At what strain along [1-100] under uniaxial stress does Cd2TeSe (P3m1) reach a band gap of 0.798 eV, within 0.006 eV? Calculations with HSE06 in PySCF can answer that, as follows. For the structures themselves, a relaxation with PBEsol was done first, and these calculations start from it. Of all the settings one might want, only -3, -2, -1 and 0 % can actually be computed.

The first calculation is at -1 % and yields 0.758 eV.

This is too low. One run does not show which direction to move in, so the second run is at -2 %, giving 0.717 eV.

A linear estimate based on the last two runs suggests 0.0 %. The closest setting is 0 %, and the calculation there gives 0.800 eV.

That counts as a match for the target, and the search is finished after three runs.